I am looking for a crystal among 8 films that contain oxygen whose ionisation energy is 7.82 eV, give or take 0.10 eV. Each candidate is calculated separately with vdW-DF-C09 in SIESTA. Structural relaxation was done separately, with r2SCAN, before the calculations reported here.

The table below lists the band gap of each candidate from earlier calculations.

```
candidate       crystal structure    film  band gap (eV)
MgO(11-20)               wurtzite   5.0 Å            2.8
Y2HfO5(001)                  Cmcm  10.8 Å            3.4
TaAlO4(110)                I4_1md   4.6 Å            3.9
LiInSi2O6(001)               C2/c   5.1 Å            1.1
HfSnO4(010)                  Pnc2   9.8 Å            2.3
HfSiO4(110)              I4_1/amd   4.6 Å            4.0
SrHfO3(100)                  Pnma  11.6 Å            3.8
CaLaAlO4(100)                I4mm   5.6 Å            2.2
```

Earlier results for films that contain oxygen show that those with a larger band gap mostly have a higher ionisation energy. I used this to guide the choice.

First run: MgO(11-20), giving 5.14 eV. That is too low, so the next candidate should have a larger band gap. I chose HfSiO4(110), whose band gap is 4.0 eV. It gives 7.80 eV. HfSiO4(110) meets the target with 7.80 eV, after two runs.